Using MACE-MPA-0 in MACE, we calculate the density of Ag3Au3Sn2 (Amm2) at several values of the biaxial strain in the (001) plane until it reaches 12.35 g/cm³, within 0.01 g/cm³. Here the available settings are -3.6, -2.4, -1.2 and 0 %, and results exist for no others.

A first calculation at 0 % yields 12.21 g/cm³. The result up to now is too low. It is known that stretching a crystal usually lowers its density, so the setting should be changed in that sense, and we therefore try -1.2 %, obtaining 12.29 g/cm³. Taking the last two runs as points on a straight line puts the target at roughly -2.1 %. Running at -2.4 %, as near to that as the settings allow, gives 12.35 g/cm³. This is within the tolerance, so the search ends here after three runs.